# Screening crystals of space group Cm that contain sulfur for a target maximum zone-centre phonon frequency without LO shift

The task is to find which of 9 crystals of space group Cm that contain sulfur has a maximum zone-centre phonon frequency without LO shift of 342.57 cm⁻¹, within 3.00 cm⁻¹. The maximum zone-centre phonon frequency without LO shift is calculated for one candidate at a time with Stillinger-Weber in LAMMPS.

The candidates and their volume per atom, known from earlier calculations, are as follows.

```
candidate	volume per atom (Å³)
Cd4Te2SeS	29.93
Zn2CdTe2S	26.94
Zn4Te2SeS	24.86
Zn5Cd5Se8S2	24.52
ZnCd6Te6S	31.70
Hg4Te2SeS	29.93
ZnCd5SeS5	24.43
Zn3Cd3SeS5	22.77
Zn2Hg3Se2S3	24.00
```

For crystals of space group Cm that contain sulfur, earlier results indicate that the maximum zone-centre phonon frequency without LO shift is mostly lower where the volume per atom is larger. This trend is used to select the next candidate.

Zn2CdTe2S is calculated first. Its maximum zone-centre phonon frequency without LO shift is 416.56 cm⁻¹. As the result lies above the target, ZnCd6Te6S is chosen next for its larger volume per atom of 31.70 Å³. It yields 343.70 cm⁻¹. The value is within the tolerance of the target, so this is the crystal that was looked for, and two runs were needed.